## Selecting from crystals that contain phosphorus by target Young's modulus

Target: a Young's modulus of 73.36 GPa, within 3.00 GPa, among 11 crystals that contain phosphorus. Each candidate is calculated in turn using PET-OMAD-S in UPET 0.3.1.

Earlier calculations supply the formation energy for the candidates, tabulated here.

```
candidate    structure  formation energy (eV/atom)
YAg2PS4           C2/m                     -0.6509
CaGa2P2       P6_3/mmc                     -0.6944
AlGa2Sb2P         P3m1                     -0.1482
Al3In3Sb5P          Pm                     -0.1119
Al4P3N            Amm2                     -0.5947
GaBiSbP           Pmm2                      0.0830
Ga7As3P4            Cm                     -0.3594
AlGa3In8P12         P1                     -0.2678
Ta2Nb4AsP5        Imm2                     -1.0136
Y4PS3            Pm-3m                     -2.0755
Ga3AsP2          I-4m2                     -0.3672
```

Earlier results suggest that, within crystals that contain phosphorus, the Young's modulus is mostly lower where the formation energy is higher. This informs the next choice.

Starting with GaBiSbP, the calculated Young's modulus is 37.76 GPa. The result falls short, so a lower formation energy is tried: AlGa3In8P12, at -0.2678 eV/atom, gives 85.87 GPa. A linear estimate from the last two results places the target near a formation energy of -0.1766 eV/atom. The closest remaining candidate is AlGa2Sb2P, at -0.1482 eV/atom, which gives 73.94 GPa. That matches the target of 73.36 GPa within the tolerance, so this is the crystal looked for, found after three runs.